### Exercise: choosing among crystals of the CsCl type by elastic constant C44

Exercise: which of 8 crystals of the CsCl type has an elastic constant C44 of 99 GPa, within 1 GPa? The elastic constant C44 is calculated with EAM in LAMMPS, one candidate at a time. From earlier calculations, the candidates have the following values of volume per atom.

```
candidate  volume per atom (Å³)
TiAg                       17.9
TiAu                       18.1
TaCu                       14.5
AuPd                       16.1
MgAu                       19.1
TiCu                       14.7
CoMo                       13.7
TaW                        16.8
```

Earlier results for crystals of the CsCl type show volume per atom and elastic constant C44 mostly moving in opposite directions: a larger volume per atom, a lower elastic constant C44. The next candidate is chosen accordingly.

The first candidate is TiAu, with an elastic constant C44 of 59 GPa. The result is below the target, so we move to a smaller volume per atom and take TaCu, at 14.5 Å³. Result: 98 GPa. This crystal meets the tolerance and ends the search.